## Finding the strain along [11-20] under uniaxial stress at which LaGdSO2 (P3m1) attains a chosen uniaxial stress

At what strain along [11-20] under uniaxial stress does LaGdSO2 (P3m1) reach a uniaxial stress of 3.54 GPa, within 0.40 GPa? I addressed this with a series of PBE calculations in VASP. Calculations can be carried out only at the following settings: -3, -1.5, +1.5 and +3 %.

I began at -3 % and obtained -3.88 GPa. Given that more stretching needs more tensile stress, and that the value so far was too low, the appropriate next setting was +1.5 %. At this setting I found 1.80 GPa. A linear estimate from the last two runs places the target near +2.9 %. I therefore ran at +3 %, the closest setting available, and obtained 3.53 GPa. This lies within the tolerance around the target of 3.54 GPa, so I ended the search after three runs.